**Pt4SeS7 (single layer): reaching a target mean nearest-neighbour distance by varying the share of Pt replaced by Zr**

Here I looked for the share of Pt replaced by Zr that gives Pt4SeS7 (single layer) a mean nearest-neighbour distance of 2.3968 Å, allowing a deviation of 0.0050 Å. All runs used r2SCAN in GPAW 26.7.0. Since the calculations can only be done at 0, 25, 50, 75 and 100 %, the question really comes down to which of these settings gets closest.

Starting at 25 %, the value is 2.4095 Å.

That lies above the target, and from one run there is no way to know the right direction. So I checked 50 %, and it gives 2.4373 Å.

The direction was wrong, so the next setting lies on the other side: 0 %, with the result 2.3971 Å.

That is close enough to 2.3968 Å, so no further runs were needed.